### Search for a target minimum direct gap among crystals of three elements

Which of 12 crystals of three elements has a minimum direct gap of 0.91 eV, within 0.10 eV? To answer this, the minimum direct gap is computed for each candidate in turn, with LDA in GPAW. These calculations used structures relaxed in advance with rev-vdW-DF2. The candidates and their known mean atomic mass are listed below.

```
candidate  structure  mean atomic mass (u)
Ge8Se7S           Pm                  72.9
WMoSe4          Pmma                  99.3
Sc4PbTe7       P-3m1                 106.7
WMoO6         Pmc2_1                  47.0
Pb4SeS3         Imm2                 125.5
GePbO2        P4/nmm                  78.0
Bi2TeSe2        R-3m                 140.7
CdSnF4          R-3m                  51.2
MnBiS3          C2/m                  72.0
CdPbO2          C2/m                  87.9
GeSnSe2       Cmc2_1                  87.3
ZnPb2F6         Immm                  66.0
```

Earlier results for crystals of three elements show that a higher mean atomic mass mostly goes with a smaller minimum direct gap. This tendency guided the choice of candidates.

The search begins with GePbO2, which gives 1.44 eV. The result lies above the target, so CdPbO2, whose mean atomic mass is higher at 87.9 u, is calculated next. It yields 1.44 eV. Since the result is too high, WMoSe4 is chosen next for its higher mean atomic mass of 99.3 u. Its calculated value is 1.09 eV. A linear estimate based on the two most recent results suggests a mean atomic mass near 105.2 u. Calculated next is Sc4PbTe7, the nearest remaining at 106.7 u, giving 0.85 eV. Its value lies within the tolerance, and it is thus the crystal sought.